Calculations with r2SCAN+D3(BJ) in VASP are used to search 8 crystals of space group P4/nmm for an effective electron mass of 0.64 mₑ, within 0.01 mₑ. One candidate is calculated at a time.

The table below lists the minimum direct gap of each candidate, as known from earlier calculations.

| candidate | minimum direct gap (eV) |
|---|---|
| SrCaBr4 | 4.163 |
| SrSnBr4 | 3.180 |
| SrO | 4.243 |
| CaPbF4 | 4.711 |
| BaPbF4 | 4.628 |
| BaCuSF | 1.869 |
| SrPbF4 | 4.702 |
| CdSnO2 | 1.333 |

Previous results for crystals of space group P4/nmm suggest that a larger minimum direct gap is mostly accompanied by a larger effective electron mass. The next candidate is chosen on this basis. The search begins with BaCuSF. Its effective electron mass is calculated as 0.49 mₑ. To raise the result, the next crystal has a larger minimum direct gap: SrCaBr4, at 4.163 eV. Its calculation gives 0.37 mₑ. Against the expected tendency, SrCaBr4 gives a result further from the target. The minimum direct gap evidently does not determine the outcome on its own, and the search proceeds. With the result too low, a candidate with a larger minimum direct gap is selected, namely CaPbF4 at 4.711 eV. It yields 0.64 mₑ. This is the crystal that was sought, and the search ends.